For ZnCu2GeTe4 (I-4), I'm looking for the pressure that gives a density of 6.433 g/cm³ ± 0.030 g/cm³, using PET-OMAD-S in UPET 0.3.1. Calculations were possible at 0, 1.5, 3, 4.5 and 6 GPa, and at no other settings.

First run at 6 GPa: 6.574 g/cm³.

The value so far is too high. Since pressure raises the density, the next run goes to 3 GPa, which gives 6.320 g/cm³.

A linear estimate gives about 4.3 GPa. The closest available setting is 4.5 GPa, with 6.452 g/cm³.

Good enough. The search ends here, after three runs in total.

A summary of each run follows, listed in the order it was done.

```
pressure (GPa)  density (g/cm³)
6                         6.574
3                         6.320
4.5                       6.452
```